The target was a strain normal to the plane of 0.8 % for SiO2 (Fd-3m), with a tolerance of 0.1 %, and the setting to find was the biaxial strain in the (111) plane. All runs used PET-OMAD-S+D3(BJ) in UPET 0.3.1. I was limited to runs at -1, -0.5, +0.5 and +1 %, so no intermediate settings were tried.

At −0.5 %, the first result was 0.4 %.

Since a crystal that is stretched in a plane usually gets thinner across it and the current value was too low, the next run went to −1 %. That run gave 0.8 %.

The result was within the tolerance, which ended the search after two runs.